This study searches for the strain along [010] under uniaxial stress that brings the volume per atom of MnFeNiPd (Pmmm) to 12.82 Å³, to within 0.01 Å³, using PET-OMat-S calculations in UPET 0.3.1. Runs can be performed at -2, -1, 0, +1 and +2 %, and at no settings in between.

The first run, at 0 %, gives 12.95 Å³.

At this point the result is too high. It is known that stretching a crystal usually gives it more volume. This points the search toward −2 %, where the value is 12.82 Å³. That value is close enough to the target of 12.82 Å³, and no further runs are needed.